Our target is a lattice parameter a of 4.738 Å for TiSi2 (Fddd), within 0.003 Å. We vary the pressure and calculate each setting with PET-MAD-S 1.6 in UPET. At present the workflow accepts just the settings 0, 1.5, 3 and 6 GPa.

Our first run uses 0 GPa and returns 4.764 Å. The current value is too high, and pressure usually shortens the lattice parameters. The next run therefore uses 1.5 GPa and returns 4.747 Å. We move in the right direction but fall short, so the next run is at 6 GPa, further on. It yields 4.700 Å. By a linear estimate, the target lies at about 2.4 GPa. The run at 3 GPa, the nearest available setting, gives 4.731 Å. The target of 4.738 Å lies between the results for 1.5 GPa and 3 GPa, two neighbouring settings, but neither result falls within the tolerance. The closest is 3 GPa, with 4.731 Å. A straight line between the two results reaches the target at about 2.3 GPa.